The aim was a mean nearest-neighbour distance of 2.9565 Å for PtBi4 (P4/nbm), within 0.0008 Å, by varying the shear strain between [110] and [001]. Calculations used PET-OMat-S in UPET 0.3.1. Only 0, +1.8, +3.6 and +5.4 % are available as settings for the runs.

The first run, at 0 %, gives 2.9731 Å. Since the first run used an extreme setting and came out too high, the search could only continue in one direction. +1.8 % was next and gave 2.9679 Å. A straight line through the last two runs reaches the target at about +5.7 %. The nearest available setting is +5.4 %, which gives 2.9565 Å. The target is reached at +5.4 %, with 2.9565 Å. In total we made three runs.

The table below lists all runs in the order in which they were made.

| strain (%) | mean nearest-neighbour distance (Å) |
|---|---|
| 0 | 2.9731 |
| 1.8 | 2.9679 |
| 5.4 | 2.9565 |